The goal is a Young's modulus of 52 GPa, within 8 GPa, among 11 crystals of space group Cmm2. The candidates are calculated one by one with PET-OMat-S in UPET 0.3.1.

Below is the volume per atom of every candidate as obtained in earlier calculations.

```
candidate,volume per atom (Å³)
Y3ZnTlAs2P2,31.637
AlGa3P2N2,15.733
Mn4Ni7Pt5,12.928
MnCo7,10.879
Mg3CdI2N2,22.957
ZnIn2Se2S2,26.535
NiCu3Se2S2,19.738
Ca3CdI2N2,29.356
TaAgW2,16.964
NbVIr2O8,11.248
Si5Sn3,25.664
```

Earlier results for crystals of space group Cmm2 show that those with a larger volume per atom mostly have a lower Young's modulus, and this guides which candidate to try next. The search begins with Y3ZnTlAs2P2, at 19 GPa. Below target. A candidate with a smaller volume per atom is taken: Ca3CdI2N2, volume per atom = 29.356 Å³, giving 20 GPa. Below target. The next choice is ZnIn2Se2S2, with a smaller volume per atom of 26.535 Å³. Its result is 51 GPa. Since the result agrees with the target value, 52 GPa, within the tolerance, this is the crystal we wanted.